### Thickness of a film with (10-10) faces as a control on the surface energy of WC (NiAs type)

Using MACE-MPA-0 in MACE, we look for the thickness of a film with (10-10) faces that brings the surface energy of WC (NiAs type) to 2.931 J/m², allowing a tolerance of 0.010 J/m². Calculations are available only at the following settings: 5.1, 7.6, 10.1 and 12.6 Å.

The search opens with a run at 7.6 Å, which gives 3.166 J/m². The value is too high, but with only one point the direction is unclear. A run at 10.1 Å gives 3.176 J/m². Since the value moved in the wrong direction, we turn to 5.1 Å, on the opposite side, which gives 2.937 J/m². This meets the target of 2.931 J/m² within the tolerance, which concludes the search after three runs.